# Adjusting share of Al replaced by Ga to reach a set density for Al2Te5 (C2/m)

Runs with HSE06+D3 in VASP are used to locate the share of Al replaced by Ga at which the density of Al2Te5 (C2/m) equals 5.68 g/cm³, within 0.03 g/cm³. Runs can be set up at 0, 25, 50, 75 and 100 %. Intermediate settings are not possible.

Initial setting 75 %. Result: 5.49 g/cm³.

Too low. One run does not show which way to go, so a second run at 100 %: 5.67 g/cm³. The target was 5.68 g/cm³, and this result is within tolerance. Done.